## Which biaxial strain in the (11-20) plane brings Zn2AsBr (P3m1) to the wanted in-plane stress

To find the biaxial strain in the (11-20) plane at which the in-plane stress of Zn2AsBr (P3m1) comes to 1.6 GPa (within 0.2 GPa), I did a series of LDA calculations with VASP. The setup allows runs at -3, -1.5, +1.5 and +3 %, but not at any other setting.

The first run, at -3 %, gave -1.9 GPa. With the current value too low, and given that more stretching needs more tensile stress, the sensible next step was -1.5 %. It produced -0.9 GPa.

Still short of the target after a step the right way, I tried +1.5 %, which gave 0.8 GPa. The last two runs, joined by a straight line, point to roughly +2.9 %. I used +3 %, the closest available, and it gave 1.6 GPa. Since that falls inside the tolerance, no further runs were needed. In total it took four runs.